### Target minimum direct gap within crystals that contain nitrogen

Using LDA in VASP 6.6.1, candidates from 17 crystals that contain nitrogen are calculated in turn to find a minimum direct gap of 0.76 eV, within 0.10 eV.

From earlier calculations, mean nearest-neighbour distance for each candidate is as follows.

| candidate | mean nearest-neighbour distance (Å) |
|---|---|
| GaInBN3 (P3m1) | 1.760 |
| ScAlGa2N4 (Pm) | 1.915 |
| ScGaIn2N4 (R-3m) | 2.210 |
| K2Zn3TeN2 (P6/mmm) | 2.288 |
| CuPN2 (I-42d) | 1.745 |
| Sc6InN7 (Immm) | 2.206 |
| Al3P3N8 (P-6) | 1.654 |
| Y6ScInN8 (C2/m) | 2.349 |
| ScGaIn4N6 (P3m1) | 2.070 |
| SiGeSnN4 (P2_1/m) | 1.798 |
| Y6AlGaN8 (C2/m) | 2.298 |
| YScGaN3 (Cmmm) | 2.147 |
| Li2CN2 (I4/mmm) | 1.543 |
| AlB2N3 (I-4m2) | 1.635 |
| Si3N4 (P6_3/m) | 1.728 |
| YAlGa2N4 (Pm) | 1.927 |
| Y2ScGaN4 (R-3m) | 2.259 |

The choice follows earlier results for crystals that contain nitrogen: those with a larger mean nearest-neighbour distance mostly have a smaller minimum direct gap. The search begins with Y6ScInN8, whose minimum direct gap is 0.63 eV. That is below the target, so the next candidate should have a smaller mean nearest-neighbour distance: Y6AlGaN8, whose mean nearest-neighbour distance is 2.298 Å. It gives 0.70 eV. This is the crystal sought, and the search ends.